A search of crystals of space group P6mm that contain germanium for a given formation energy

Out of 10 crystals of space group P6mm that contain germanium, I looked for one with a formation energy of -0.4705 eV/atom, within 0.0060 eV/atom. Each candidate was calculated in turn using PBEsol in VASP 6.6.1. For each candidate, the known mean atomic mass is shown in the table below.

```
candidate,mean atomic mass (u)
ZrCo6SiGe5,64
TiCo6Si3Ge3,54
TiCo6SiGe5,61
NbCo6Si3Ge3,58
YNb3Mn3Ge6,74
YHf3Mn3Ge6,94
VCo6Si3Ge3,54
HfCo6SiGe5,71
YTa3Mn3Ge6,95
YV3Mn3Ge6,65
```

The choice of candidates was guided by earlier results for crystals of space group P6mm that contain germanium, in which a higher mean atomic mass is mostly accompanied by a higher formation energy. The first candidate is YHf3Mn3Ge6, and its formation energy comes out as -0.3179 eV/atom. Since the result is too high, I moved to NbCo6Si3Ge3, whose mean atomic mass is lower at 58 u, and this gives -0.4705 eV/atom. The result is within the tolerance of the target, which means this is the crystal being looked for. The search took two runs.